**Picking from crystals that contain caesium by maximum zone-centre phonon frequency without LO shift**

Among 14 crystals that contain caesium I want to find one with a maximum zone-centre phonon frequency without LO shift of 112.6 cm⁻¹, within 20.0 cm⁻¹. The maximum zone-centre phonon frequency without LO shift is computed with PBEsol in the unnamed code for one candidate after another. Earlier calculations give me the volume per atom for each candidate, as follows.

```
candidate                  volume per atom (Å³)
Cs2InCuO2 (C2/m)                           30.3
CsBaI3 (cubic perovskite)                  58.0
Cs2SnI6 (Fm-3m)                            42.8
CsCr2P2 (I4/mmm)                           22.3
Cs2LiYCl6 (Fm-3m)                          27.8
Cs2PdI6 (Fm-3m)                            38.7
CsLiTaNbO6 (R3m)                           13.4
CsKPb2I6 (P4/mmm)                          48.9
Cs2PtBr6 (Fm-3m)                           33.2
Cs4GeSnCl12 (R-3m)                         30.3
Cs5RbCl6 (P-3m1)                           40.0
Cs2NaCuO2 (C2/m)                           29.6
Cs2Pb2O3 (R-3m)                            26.7
CsLiMoSe4 (F-43m)                          45.7
```

Earlier results for crystals that contain caesium show that those with a larger volume per atom mostly have a lower maximum zone-centre phonon frequency without LO shift. I use this to guide my choice. For Cs2PdI6, the first candidate, I find 201.1 cm⁻¹. Since the value lies above the target, I choose a crystal with a larger volume per atom. This is Cs2SnI6 (42.8 Å³), which gives 157.9 cm⁻¹. From a linear estimate based on the last two results, the target should lie near a volume per atom of 47.1 Å³. The closest remaining candidate is CsLiMoSe4 (45.7 Å³). It gives 359.2 cm⁻¹. The rule of thumb does not hold for CsLiMoSe4, whose result moved away from the target. Evidently the volume per atom is not everything. The search goes on. Since the value lies above the target, I choose a crystal with a larger volume per atom. This is CsBaI3 (58.0 Å³), which gives 126.3 cm⁻¹. With 126.3 cm⁻¹, CsBaI3 meets the target. I needed four runs to get there.